The mean nearest-neighbour distance of CaZn2As2 (P-3m1) is to be brought to 2.5515 Å, within 0.0030 Å, by choosing the pressure. Each run is an r2SCAN calculation in GPAW 26.7.0. The runs are restricted to 0, 2, 4 and 6 GPa, and no other settings are available.

Run 1 at 2 GPa: 2.5872 Å. So far the result is too high, and pressure usually brings the atoms closer together. This points to 4 GPa, where we obtain 2.5676 Å.

A straight line through the last two runs reaches the target at about 5.6 GPa. The nearest available setting is 6 GPa, which gives 2.5499 Å. That lies within the tolerance, and the search is complete after three runs.

All the runs mentioned so far are given in the table below, in the order of calculation.

| pressure (GPa) | mean nearest-neighbour distance (Å) |
|---|---|
| 2 | 2.5872 |
| 4 | 2.5676 |
| 6 | 2.5499 |